Crystals of four elements: looking for a chosen minimum direct gap

The aim is a crystal with a minimum direct gap of 0.40 eV, within 0.06 eV, chosen from 9 crystals of four elements. Candidates are calculated one by one with PBE in CP2K. The crystal structures had been relaxed beforehand with a different method, PBEsol.

The table below lists the mean atomic mass of each candidate, which is already known.

| candidate | structure | mean atomic mass (u) |
|---|---|---|
| Y2Ga3InN6 | P31m | 48.82 |
| ScAlBi2O6 | C2/m | 58.59 |
| ZrHfTi2O8 | Pmmm | 41.12 |
| TaGaPb2N4 | P4mm | 90.14 |
| ZrHf2SiO8 | Pmm2 | 50.36 |
| MgZn4Te2Se3 | R3m | 77.79 |
| AlGaInSb3 | Cm | 96.13 |
| Rb4PdPtC4 | C2/m | 69.14 |
| Ga3InTl2P6 | P-4m2 | 76.55 |

For crystals of four elements, I know from earlier results that the minimum direct gap mostly falls as the mean atomic mass rises. Where I need a smaller minimum direct gap, I pick a candidate whose mean atomic mass is higher.

To begin, I calculate ZrHfTi2O8 and obtain a minimum direct gap of 2.08 eV. That is too high, so I turn to a crystal with a higher mean atomic mass: TaGaPb2N4, at 90.14 u. It gives 0.83 eV. The result is too high. The next candidate should have a higher mean atomic mass, so I take AlGaInSb3, with 96.13 u, and obtain 0.35 eV. This is close enough to the target of 0.40 eV, so I stop here with this crystal after three runs.